Here we ask which of 14 crystals that contain tin comes within 0.10 eV of a band gap of 2.52 eV. Calculations with PBE in Quantum ESPRESSO 7.5 are run for one candidate after another. The structures used here come from an earlier relaxation with PBEsol.

The following table gives the known mean atomic mass for every candidate.

```
candidate      structure  mean atomic mass (u)
PbSnS2             Fd-3m                  97.5
Sr2HfSnO6         P4/mbm                  56.8
La2ZnSnO6         P4/mmm                  55.8
SnSiO4              Ima2                  35.1
HfSnO4          I4_1/amd                  60.2
Hf3Sn3N8            Imm2                  71.7
SnO2                C2/c                  50.2
KLaHfSnO6           P4mm                  57.1
SiGe3Sn2N8            Cm                  42.5
Sn3Bi2             Pn-3m                 154.8
CaSnPbCl6           P312                  64.3
Sn2TeS              R-3m                  99.3
Ca2SiGeSn2O10         C2                  36.1
CoNiSn4           P4/mmm                  98.7
```

Among crystals that contain tin, a higher mean atomic mass usually goes with a smaller band gap, according to earlier results. This helps us decide which candidate to try next. The search opens with KLaHfSnO6, whose calculated band gap is 2.94 eV. The result is above the target. We therefore move to a higher mean atomic mass and try Hf3Sn3N8 (71.7 u), which gives 1.17 eV. A straight line through the last two results puts the target at a mean atomic mass of about 60.6 u. Of the candidates left, HfSnO4 comes nearest (60.2 u), and it gives 2.56 eV. This crystal matches the target of 2.52 eV, so the search ends after three runs.